# Using the biaxial strain in the (0001) plane to reach a given electronic permittivity for Al2AsP (R3m)

At what biaxial strain in the (0001) plane does the electronic permittivity of Al2AsP (R3m) reach 8.99, to within 0.01? We answer this with calculations using PBEsol in Quantum ESPRESSO. The runs are restricted to -1, 0, +1 and +2 %, and no other settings can be used.

At 0 %, the first calculation gives 8.94.

Since the value is too low and one run cannot indicate the direction, we try −1 % next. This gives 8.90.

A linear estimate from the last two runs puts the target at about +1.3 %. The nearest setting we can use is +1 %, giving 8.99.

The target of 8.99 is met within the tolerance, and the search ends here.